The aim is to find the biaxial strain in the (110) plane at which Y3InC (Pm-3m) has a mean nearest-neighbour distance of 2.640 Å, to within 0.003 Å. I use r2SCAN in VASP. The settings I can compute are limited to -2.4, -1.2, 0, +1.2 and +2.4 %.

Run one, at 0 %: 2.663 Å.

So far the result is too high. Because stretching a crystal usually moves its atoms apart, the next run used -2.4 %. It gives 2.616 Å.

Fitting a straight line to the last two runs, I expect the target near -1.2 %. The run at -1.2 %, the nearest option, gives 2.640 Å.

This result lies within the tolerance of the target, and I stop after three runs.